Using SevenNet 0.13.0 and SevenNet-l3i5, the substitution energy is calculated for candidates from a set of 12 gallium-doped crystals, one at a time, until a value within 0.070 eV of -0.428 eV is found. The candidates and their change in volume per atom, as obtained in earlier calculations:

| candidate | crystal structure | defect | change in volume (%) |
|---|---|---|---|
| Zn3Hg3SeS5 | P3m1 | Ga-doped, cell of 36 atoms | 0.4 |
| Nb3Al5 | Pmmm | Ga-doped, cell of 32 atoms | -0.1 |
| NaZnAs | P4/nmm | Ga-doped, cell of 24 atoms | 1.3 |
| HfGeO4 | I4_1/a | Ga-doped, cell of 24 atoms | 1.0 |
| AlCuTe2 | I-42d | Ga-doped, cell of 32 atoms | 0.1 |
| Mg4ZnO5 | R-3m | Ga-doped, cell of 40 atoms | 1.1 |
| InPt7 | Fm-3m | Ga-doped, cell of 64 atoms | -0.4 |
| Sc3Ta3Al2N2 | Amm2 | Ga-doped, cell of 30 atoms | -0.5 |
| Ni2MoSi3 | R3m | Ga-doped, cell of 24 atoms | 1.1 |
| Ti3Al | P6_3/mmc | Ga-doped, cell of 24 atoms | -0.4 |
| CdCu2SnSe4 | I-42m | Ga-doped, cell of 32 atoms | -1.5 |
| YZn | CsCl type | Ga-doped, cell of 32 atoms | 0.0 |

Selection rule, valid for gallium-doped crystals: a larger change in volume per atom mostly indicates a higher substitution energy, according to earlier results. Candidate 1: Ga-doped Ni2MoSi3. Calculated substitution energy: 0.201 eV. To lower the result, Ga-doped AlCuTe2 is chosen, whose change in volume per atom is smaller (0.1 %). Its value is 0.291 eV. Contrary to the guiding assumption, Ga-doped AlCuTe2 gives a value further from the target. Change in volume per atom alone does not account for the result. Further candidates are calculated. Since the value exceeds the target, the search moves to a smaller change in volume per atom. Ga-doped InPt7, at -0.4 %, gives -0.257 eV. From a linear estimate, the target corresponds to a change in volume per atom near -0.6 %. Ga-doped Sc3Ta3Al2N2, with -0.5 %, is the nearest remaining choice and gives -0.351 eV. Above target. Selecting a smaller change in volume per atom: Ga-doped CdCu2SnSe4, change in volume per atom -1.5 %, result -0.438 eV. This is the crystal that was looked for. No further candidates are examined.